To see at which pressure Sr2HfSnO6 (C2/m) attains a mean nearest-neighbour distance of 2.133 Å, within 0.002 Å, we run a sequence of calculations with PBE in CP2K 2026.2. The calculations are limited to a fixed set of settings, namely 0, 4, 8 and 12 GPa, and no values in between are available.

The first calculation is done at 0 GPa. It gives 2.167 Å.

The value so far is too high. Since pressure usually brings the atoms closer together, the next setting should lie on the side this indicates, and so we take 4 GPa, which gives 2.148 Å.

Treating the last two runs as lying on a straight line, the target falls at about 7.2 GPa. At 8 GPa, the nearest available setting, we find 2.132 Å.

That lies within the tolerance of the target, so the search ends here.

Set out in sequence, the runs just described are as follows.

| pressure (GPa) | mean nearest-neighbour distance (Å) |
|---|---|
| 0 | 2.167 |
| 4 | 2.148 |
| 8 | 2.132 |